**Determination of the biaxial strain in the (0001) plane required for a target volume per atom in Ga3SbN2 (P3m1)**

For Ga3SbN2 (P3m1), the biaxial strain in the (0001) plane required to bring the volume per atom to 17.14 Å³, within 0.05 Å³, was established by a series of rev-vdW-DF2 calculations with VASP. Runs can be performed only at the settings 0, +0.75, +1.5 and +2.25 %, and no intermediate values are accessible.

A first run at 0 % gave 16.62 Å³.

The value obtained so far was too low. Since stretching a crystal usually gives it more volume, the search moved to +0.75 %, which gave 16.83 Å³.

The direction of the last step was correct, but a larger change was needed. At +1.5 %, a value of 17.05 Å³ was found.

As the target had not yet been reached, the setting was moved further to +2.25 %, where 17.28 Å³ was obtained.

The target of 17.14 Å³ falls between the results obtained with +1.5 % and +2.25 %, which are neighbouring settings, yet neither result lies within the tolerance. The nearer value, 17.05 Å³, corresponds to +1.5 %. An estimate of approximately +1.79 % is obtained by linear interpolation.